I looked for a crystal with a mean nearest-neighbour distance of 2.5967 Å, within 0.0080 Å, among 10 crystals that contain nickel, working through them one at a time with PBEsol in VASP.

The table below lists the mean atomic mass of each candidate, which was already known.

\begin{tabular}{lrr}
\hline
candidate & structure & mean atomic mass (u) \\
\hline
NiCu2PdSn4 & P-3m1 & 95.88 \\
NbZn2Ni9 & P4/mmm & 62.66 \\
CaHfNi4Si4 & C2/m & 56.57 \\
Fe2Co3Ni6Ru & Cm & 61.81 \\
CrNiB8 & P2/m & 19.72 \\
AlNiCu2 & R-3m & 53.19 \\
InNi3CuAg & P-6m2 & 77.05 \\
AlNi & Pnma & 42.84 \\
FeNiRu2 & C2/m & 79.17 \\
NiCu2Ir2Ru3 & C222 & 109.18 \\
\hline
\end{tabular}

The choice was guided by earlier results for crystals that contain nickel, where those with a higher mean atomic mass mostly also have a larger mean nearest-neighbour distance. For NbZn2Ni9, the first one I calculated, the result was 2.4919 Å. This was too low, which called for a higher mean atomic mass. I chose FeNiRu2 at 79.17 u, and the result was 2.5423 Å. A linear estimate from the last two results gives a mean atomic mass of roughly 96.99 u, so I took NiCu2PdSn4, the nearest of those left at 95.88 u, and got 2.5868 Å. From a straight line through the last two results I estimated a mean atomic mass of about 99.60 u, and NiCu2Ir2Ru3, at 109.18 u, was the closest one still untried. Its result was 2.5968 Å. That makes this crystal the one being looked for, and the search stops here.